For BaCaHf2O6 (Pmm2), the pressure is varied until the volume per atom comes to 13.92 Å³ within 0.03 Å³, with each run calculated by PBE in CP2K. We can run the calculations at 0, 2, 4 and 6 GPa, and at no other settings.

A first run at 0 GPa comes out at 14.28 Å³. Our value at this stage is too high, and pressure lowers the volume per atom. The next setting is therefore 2 GPa, with a result of 14.10 Å³. From the last two runs, a straight line puts the target at about 4.0 GPa. Closest to that is 4 GPa, with a result of 13.93 Å³. This lies within the tolerance, so the search ends here.